### Looking through crystals of space group P-3m1 that contain carbon for a crystal with a given Fermi velocity

We search 9 crystals of space group P-3m1 that contain carbon for one with a Fermi velocity of 4.33 ×10⁵ m/s to within 0.07 ×10⁵ m/s, running PBE calculations in SIESTA one candidate at a time.

Below, each candidate is listed with its mean atomic mass, which we already know.

```json
[
  {"candidate": "CrMoC2", "mean atomic mass (u)": 42.99},
  {"candidate": "HfMoC2", "mean atomic mass (u)": 74.62},
  {"candidate": "Zr2CN", "mean atomic mass (u)": 52.12},
  {"candidate": "TiMoC2", "mean atomic mass (u)": 41.96},
  {"candidate": "Hf2CN", "mean atomic mass (u)": 95.75},
  {"candidate": "VMoC2", "mean atomic mass (u)": 42.73},
  {"candidate": "TaWC2", "mean atomic mass (u)": 97.20},
  {"candidate": "TaMoC2", "mean atomic mass (u)": 75.23},
  {"candidate": "Ti2CN", "mean atomic mass (u)": 30.44}
]
```

For crystals of space group P-3m1 that contain carbon, earlier results suggest a simple guide: a higher mean atomic mass usually comes with a higher Fermi velocity.

For VMoC2, the first candidate, we obtain 2.98 ×10⁵ m/s.

With the result below the target, the next choice is TaMoC2, which has a higher mean atomic mass of 75.23 u. Its result is 3.85 ×10⁵ m/s.

Drawing a straight line through the two latest results suggests a mean atomic mass of about 93.16 u. The closest remaining candidate is Hf2CN (95.75 u), which gives 5.39 ×10⁵ m/s.

This search ends without a hit. The guiding rule, together with the three runs made, suggests a mean atomic mass somewhere from 75.23 u to 95.75 u, yet every candidate left to try sits outside that range. The nearest value came from TaMoC2, at 3.85 ×10⁵ m/s.